The shear modulus across crystals of space group Pnma that contain oxygen: looking for a given value

This section searches 8 crystals of space group Pnma that contain oxygen for one with a shear modulus of 46 GPa. A deviation of 2 GPa is allowed. Each candidate is calculated separately with PBE in the unnamed plane-wave code. We begin with known values. The following table gives the mean nearest-neighbour distance of each candidate from earlier calculations.

| candidate | mean nearest-neighbour distance (Å) |
|---|---|
| YCoO3 | 2.004 |
| ScHO2 | 1.464 |
| AlHO2 | 1.388 |
| GaHO2 | 1.408 |
| CrHO2 | 1.401 |
| SrZnO2 | 2.133 |
| HfSO5 | 1.609 |
| SrMgO2 | 2.144 |

The choice of candidate follows earlier results. For crystals of space group Pnma that contain oxygen, the shear modulus mostly falls as the mean nearest-neighbour distance rises. The search begins with AlHO2. Its shear modulus is 110 GPa. Since the value is too high, the search moves to a larger mean nearest-neighbour distance. The next candidate is SrMgO2, with 2.144 Å. It gives 45 GPa. The result lies within the tolerance. This crystal is the answer, found after two runs.